Using PBE in the unnamed code, we search for the strain along [100] under uniaxial stress at which the uniaxial stress of Mg2Zn2Si4P3N5 (P1) equals -5.10 GPa, give or take 0.50 GPa. Since calculations could be done at -2, -1, +1 and +2 % only, the question must be answered among these values.

At +2 %, the starting point, the result is 4.87 GPa. +1 % is the next choice: the value is too high, and more stretching needs more tensile stress. It yields 2.44 GPa.

The linear estimate from the last two runs is about -2.1 %. The nearest setting we can use is -2 %, giving -4.77 GPa. This lies within the tolerance, so -5.10 GPa counts as reached after three runs in total.